## Searching films with (001) faces for a target ionisation energy

Which of 10 films with (001) faces has an ionisation energy of 6.827 eV, within 0.070 eV? We calculate the ionisation energy for one candidate at a time, with PBE in GPAW 26.7.0. For each candidate, earlier calculations provide the band gap. We list these values below.

\begin{tabular}{lrrr}
\hline
candidate & crystal structure & film & band gap (eV) \\
\hline
MgS(001) & rock salt & 12.9 Å & 2.7 \\
Si2Ge(001) & C2/m & 22.5 Å, H-capped & 0.5 \\
TlBr(001) & rock salt & 16.9 Å & 2.4 \\
TaAlO4(001) & C2/m & 6.2 Å & 4.3 \\
Ag2Te(001) & P2\_1/c & 7.7 Å & 0.5 \\
RbI(001) & – & 8 Å, Rb at the surface & 3.8 \\
LuNbO4(001) & P2\_1 & 16.0 Å & 2.5 \\
MgH2(001) & rutile & 9.0 Å & 3.4 \\
Sc4InN5(001) & I4/m & 9.1 Å & 1.2 \\
Hf3W2O10(001) & – & 8 Å, W at the surface & 0.3 \\
\hline
\end{tabular}

Earlier data on films with (001) faces show a trend. Those with a larger band gap mostly also have a higher ionisation energy. We let this trend guide the search.

The search begins with Ag2Te(001), at an ionisation energy of 4.402 eV. Too low. TaAlO4(001) has a larger band gap, 4.3 eV. Its result is 6.812 eV. This crystal fits the target of 6.827 eV. We end the search here.